Target: surface energy of 1.0 J/m², within 0.1 J/m², among 11 films with (10-10) faces. Method PET-MAD-S 1.6, program UPET, one candidate per run. Values of mean nearest-neighbour distance for the candidates are known from earlier calculations and are given in the following table.

| candidate | crystal structure | film | mean nearest-neighbour distance (Å) |
|---|---|---|---|
| TiTa2C3(10-10) | P-3m1 | 10.9 Å | 2.0818 |
| ZrN(10-10) | NiAs type | 8.3 Å | 2.2285 |
| Al3Cu2(10-10) | P-3m1 | 10.8 Å | 2.4473 |
| PdTe2(10-10) | CdI2 type | 14.2 Å | 2.6826 |
| HgS(10-10) | wurtzite | 7.4 Å | 2.4815 |
| Zr2TiN3(10-10) | P-3m1 | 8.2 Å | 2.0997 |
| InAs(10-10) | wurtzite | 11.3 Å | 2.6093 |
| Pd2As(10-10) | P-62m | 5.8 Å | 2.4902 |
| InN(10-10) | wurtzite | 12.4 Å | 2.1089 |
| Al5W(10-10) | P6_322 | 12.8 Å | 2.6819 |
| TiMoN2(10-10) | P-3m1 | 4.9 Å | 2.0427 |

Previous results show that, for films with (10-10) faces, the mean nearest-neighbour distances and surface energies mostly move in opposite directions: a larger mean nearest-neighbour distance goes with a lower surface energy. The choice was made accordingly.

1. First run, TiMoN2(10-10): surface energy 1.9 J/m².
2. To bring the value down, ZrN(10-10) is calculated (mean nearest-neighbour distance 2.2285 Å, larger): 2.3 J/m².
3. The result for ZrN(10-10) moved away from the target, against the rule of thumb. The mean nearest-neighbour distance is therefore not all that counts. The search is continued. Since the result is too high, Pd2As(10-10) follows, its mean nearest-neighbour distance being larger at 2.4902 Å. It gives 1.0 J/m².

With this result the search ends, since this crystal is the one being looked for.